From 11 iodine-doped crystals, a crystal is to be identified whose substitution energy is 0.51 eV, within 0.06 eV. The substitution energy is obtained one candidate at a time from MACE-MPA-0+D3(BJ) calculations in MACE 0.3.16.

The change in volume per atom of each candidate is known from earlier calculations and is listed below.

```
candidate   crystal structure                                                            defect  change in volume (%)
Sb2TeSe2                  R3m                                         I-doped, cell of 35 atoms                   1.4
LaBr3                  P6_3/m                                         I-doped, cell of 24 atoms                   1.5
ZrHf3Se3S5                 Pm                                         I-doped, cell of 24 atoms                   3.1
Bi2Te2S                  R-3m                                         I-doped, cell of 35 atoms                   0.8
KLiTe                  P4/nmm  I-doped, −1% biaxial strain in the (001) plane, cell of 24 atoms                   2.7
Al8Se7S                    Pm                                         I-doped, cell of 32 atoms                   0.9
MoSeS                      Cm                                         I-doped, cell of 24 atoms                   4.6
ZnTe                 wurtzite                                         I-doped, cell of 36 atoms                   0.1
W3MoTe2Se6               Pmm2                                         I-doped, cell of 24 atoms                   0.8
Bi2Sb4Te9                 P-1                                         I-doped, cell of 30 atoms                   1.1
W3MoSe5S3                P3m1                                         I-doped, cell of 36 atoms                   1.4
```

Earlier results for iodine-doped crystals show that those with a larger change in volume per atom mostly have a higher substitution energy. This guides the choice of candidates.

For I-doped MoSeS, the first candidate, the calculation gives 1.21 eV.

Since the value is too high, a candidate with a smaller change in volume per atom is chosen, namely I-doped ZrHf3Se3S5 (3.1 %). The calculation gives 0.51 eV.

The search is thus complete: this crystal meets the requirement within the tolerance.